## Finding the pressure that gives ZrTiPb2O6 (Pmm2) the wanted lattice parameter b

Calculations with Quantum ESPRESSO at the PBEsol level are employed to determine the pressure at which the lattice parameter b of ZrTiPb2O6 (Pmm2) equals 7.8986 Å within 0.0100 Å. Calculations are available only at 0, 5, 10 and 15 GPa, so the answer has to be drawn from these settings.

The opening run is made at 0 GPa and returns 7.9337 Å.

The result so far was too high, and since pressure usually shortens the lattice parameters, the next run used 10 GPa, which gave 7.8198 Å.

A straight line through the last two runs reaches the target at about 3.1 GPa, and the nearest available setting, 5 GPa, gives 7.8784 Å.

No available setting satisfies the target of 7.8986 Å. The results for the adjacent settings 0 GPa and 5 GPa lie on either side of it without coming within the tolerance, and the nearer of them, 5 GPa, gives 7.8784 Å. Interpolating linearly between the two suggests that the target would be reached at about 3.2 GPa.